### Reaching a target density in MnCoNi6 (P4/mmm) by varying the strain along [001] under uniaxial stress

The question: at which strain along [001] under uniaxial stress does the density of MnCoNi6 (P4/mmm) reach 8.80 g/cm³, within 0.01 g/cm³? Calculations with PET-OMat-S in UPET 0.3.1 answer it. Only the settings -3, -1.5, 0, +1.5 and +3 % are open to us.

The starting point is 0 %. There the value is 8.74 g/cm³. At this point the value is too low. A known fact helps here: stretching a crystal usually lowers its density. It points the search toward -1.5 %. The value for -1.5 % is 8.77 g/cm³. Draw a straight line through the last two results. It meets the target near -3.0 %. We run the nearest setting, -3 %, and get 8.80 g/cm³. This falls within the tolerance. No further runs are needed.